The search covers 13 crystals of two elements, with a target density of 8.6 g/cm³ and a tolerance of 0.4 g/cm³. The density of one candidate at a time is calculated with PBEsol in GPAW.

For every candidate, the mean atomic mass is known in advance, as listed here.

| candidate | structure | mean atomic mass (u) |
|---|---|---|
| TiAs | P6_3/mmc | 61.4 |
| PtSn | CsCl type | 156.9 |
| VP | NiAs type | 41.0 |
| Sn5Bi3 | R3m | 152.6 |
| Ga2Te3 | R-3m | 104.4 |
| ZrH2 | fluorite | 31.1 |
| Cd5Sn | R32 | 113.5 |
| TiAl3 | P4/mmm | 32.2 |
| Ge4Sn | C2/m | 81.8 |
| Ta2B | CdI2 type | 124.2 |
| Al3W | I4/mmm | 66.2 |
| VRu | CsCl type | 76.0 |
| SnO2 | fluorite | 50.2 |

Among crystals of two elements, those with a higher mean atomic mass have mostly had a higher density in earlier results, and the search uses this as a guide. The first candidate is Al3W, with a calculated density of 7.3 g/cm³. Since the value falls short of the target, a crystal with a higher mean atomic mass is chosen next. This is Ge4Sn, at 81.8 u, which gives 5.4 g/cm³. Against the rule of thumb, Ge4Sn moved the result away from the target. The mean atomic mass is therefore not the only factor, and the search goes on. Since the value falls short of the target, a crystal with a higher mean atomic mass is chosen next. This is Ta2B, at 124.2 u, which gives 14.4 g/cm³. The linear estimate from the last two results is a mean atomic mass of about 96.9 u. Ga2Te3, with 104.4 u, is the nearest remaining candidate. Its result is 6.8 g/cm³. Linear estimation from the last two results places the target near a mean atomic mass of 109.1 u. The closest remaining candidate is Cd5Sn, at 113.5 u, which gives 8.5 g/cm³. This lies inside the tolerance, which identifies this crystal as the one sought.